Screening crystals that contain magnesium by mean nearest-neighbour distance

Our target is a mean nearest-neighbour distance of 2.53 Å, within 0.03 Å, among 9 crystals that contain magnesium. The mean nearest-neighbour distance is calculated one crystal at a time with PBEsol in the unnamed code. The mean atomic mass is already known for every candidate, as listed below.

| candidate | structure | mean atomic mass (u) |
|---|---|---|
| Mg2Zn2CdTe5 | I-4m2 | 92.98 |
| Mg4TeSe3 | R3m | 57.72 |
| Mg3MnZn2O6 | P3m1 | 29.55 |
| MgSe | P4_2/mnm | 51.64 |
| Mg3Cd2O5 | Immm | 37.77 |
| MgH2 | Pbcn | 8.77 |
| MgTiN2 | R-3m | 25.05 |
| Sr3MgO4 | P4/mmm | 43.90 |
| BaMgGa | P4/nmm | 77.12 |

Earlier results for crystals that contain magnesium show that those with a higher mean atomic mass mostly have a larger mean nearest-neighbour distance. We use this to guide the choice. The first candidate, MgTiN2, comes out at 2.10 Å. The value is too low. Going to a higher mean atomic mass, the next candidate is MgSe at 51.64 u, giving 2.55 Å. So this is the crystal we wanted, and the search ends here.